**Pressure and the lattice parameter a of ScZrInCo2 (Cmmm)**

This section determines the pressure at which the lattice parameter a of ScZrInCo2 (Cmmm) reaches 9.559 Å, within 0.005 Å. The question is answered by calculations with LDA in GPAW. Results can be obtained at 0, 2.5, 5 and 7.5 GPa, and at no other settings.

At 0 GPa, the first run produces a value of 9.655 Å. It is known that pressure usually shortens the lattice parameters. As the value at this stage is too high, the search proceeds to 5 GPa, which gives 9.591 Å. The last two runs, joined by a straight line, indicate the target at roughly 7.5 GPa. The closest setting that can be used is 7.5 GPa, where the result is 9.561 Å. The target is thereby reached within the tolerance, and the search closes after three runs.